At which biaxial strain in the (001) plane does the effective electron mass of WMo3O12 (Pm) come to 1.17 mₑ? The tolerance is 0.01 mₑ. Runs are done with rVV10 in the unnamed plane-wave code. The choice is limited to 0, +0.5, +1 and +1.5 %. Runs at other settings are not possible.

Starting point: 0 %. Result: 0.96 mₑ. Run one was at an extreme setting. The value was below the target. Only one direction is left to search. +0.5 % was tried next. Result: 1.02 mₑ.

The last two points on a straight line give about +1.75 % for the target. The run goes to +1.5 %, the nearest option, and gives 1.17 mₑ. The value is within the tolerance. The target was 1.17 mₑ. Runs made: three runs.